Target: a work function of 4.317 eV (within 0.020 eV) among 8 films with (100) faces that contain tin. Candidates are calculated one at a time with LDA using VASP.

Earlier calculations give the mean nearest-neighbour distance of each candidate, listed below.

```
candidate,crystal structure,film,mean nearest-neighbour distance (Å)
MgSn(100),Pmmn,7.1 Å,2.823
Mg2CdSn3(100),–,"11 Å, Cd at the surface",2.896
MoSnO4(100),Cmmm,6.6 Å,1.966
Sn(100),I4_1/amd,11.6 Å,2.935
Ag3Sn(100),Pmmn,4.7 Å,2.873
Pd2GeSn(100),Pmn2_1,5.3 Å,2.493
CaMg2Sn3(100),–,"11 Å, Ca at the surface",2.922
Mg2AgSn3(100),–,"11 Å, Ag at the surface",2.814
```

Within films with (100) faces that contain tin, earlier data link a larger mean nearest-neighbour distance with a smaller work function in most cases. This guides the choice, and the rule is not applied beyond films with (100) faces that contain tin.

Starting with Mg2AgSn3(100), the calculated work function is 4.570 eV.

This is too high, so a crystal with a larger mean nearest-neighbour distance is next: Sn(100), with 2.935 Å. It gives 4.310 eV.

This crystal is the one sought, and the search ends after two runs.